Suppose we want the density of TiCoSi (P-62m) to be 6.012 g/cm³, give or take 0.010 g/cm³. What biaxial strain in the (11-20) plane is needed? Calculations with PBE, using VASP 6.6.1, will tell us. Each calculation has to use one of the settings listed here: -3.6, -2.4, -1.2 and 0 %.

A first run at -2.4 % returns 5.927 g/cm³. So far the value is too low. Since stretching a crystal usually lowers its density, the next setting to try is -3.6 %, which gives 6.006 g/cm³. That falls within the tolerance, and the search is complete.